Which of 11 crystals that contain indium has a band gap of 1.163 eV, within 0.070 eV? The band gap is calculated for one candidate at a time with optB88-vdW in SIESTA 5.4.2. Before these calculations, the crystal structures had been relaxed with PBEsol.

For every candidate, the mean atomic mass is known in advance:

| candidate | mean atomic mass (u) |
|---|---|
| Sr2In2O5 (Ima2) | 53.88 |
| Ca2In2O5 (Ima2) | 43.31 |
| AlInAs2 (P3m1) | 72.91 |
| InAlSb2 (Cm) | 96.33 |
| AlGaIn2O6 (R3) | 42.23 |
| GaInN2 (R-3m) | 53.14 |
| Ba2In2O5 (Ima2) | 64.92 |
| Ba4Mg2In2Si3Ge (Fmm2) | 82.04 |
| Ga2InAs3 (P3m1) | 79.84 |
| GaInSbAs (P3m1) | 95.31 |
| Sc3GaIn2N6 (C2/m) | 43.19 |

Among crystals that contain indium, a higher mean atomic mass has mostly gone together with a smaller band gap in earlier results. The search uses this as a guide.

The first run is for AlInAs2 and gives 0.544 eV.

Because the last result falls short of the target, GaInN2 is taken next for its lower mean atomic mass of 53.14 u. Its result is 0.418 eV.

The rule of thumb fails for GaInN2, whose result moved away from the target. The mean atomic mass is not all that counts, and further candidates are tried. Since the value is too low, the next crystal should have a lower mean atomic mass. The choice is Sc3GaIn2N6, at 43.19 u, and it yields 1.807 eV.

Assuming a linear relation through the last two results, the target corresponds to a mean atomic mass of about 47.80 u. The remaining candidate closest to this is Ca2In2O5, with a mean atomic mass of 43.31 u, and it yields 1.168 eV.

With this the search is complete. This crystal meets the target of 1.163 eV within the tolerance.